### Searching crystals of space group Cm that contain oxygen for a wanted band gap

Goal: a band gap of 2.158 eV, within 0.100 eV, among 10 crystals of space group Cm that contain oxygen. Method: PBE in SIESTA, applied to one candidate after another.

Earlier calculations give the formation energy of each candidate. The table lists these values.

| candidate | formation energy (eV/atom) |
|---|---|
| MgZn3CdO5 | -1.6303 |
| TaAl2SbO8 | -2.3708 |
| Y2SiGeO7 | -2.9447 |
| In2GeSnO7 | -1.4597 |
| YAlO3 | -3.1212 |
| MnZn5O6 | -1.5026 |
| TiV3O8 | -2.6818 |
| ZnAlGa3CdO8 | -1.7591 |
| Ca2ZnCdO4 | -2.1035 |
| MnSnSbAsO8 | -1.1680 |

We know something from earlier results. In crystals of space group Cm that contain oxygen, the band gap is mostly smaller when the formation energy is higher. The search uses this.

The search begins with MnZn5O6, which gives 0.000 eV. Too low. The next choice is TaAl2SbO8, whose formation energy is lower, at -2.3708 eV/atom. Its result is 2.095 eV. This crystal is the one sought. The search took two runs.